Finding the biaxial strain in the (10-10) plane at which YNi4B (P6/mmm) reaches a target volume per atom

At which biaxial strain in the (10-10) plane does the volume per atom of YNi4B (P6/mmm) reach 12.36 Å³, within 0.03 Å³? We answer this with r2SCAN calculations in VASP. Only a fixed set of settings can be used. These are 0, +1.2, +2.4 and +3.6 %.

The first setting is 0 %. It gives 12.17 Å³.
With the value too low, and knowing that stretching a crystal usually gives it more volume, we choose +2.4 %. This run gives 12.53 Å³.
We draw a straight line through the last two results. It meets the target near +1.3 %. We run at +1.2 %, the closest setting, and get 12.35 Å³.
It is within the tolerance. So three runs were enough to reach the target.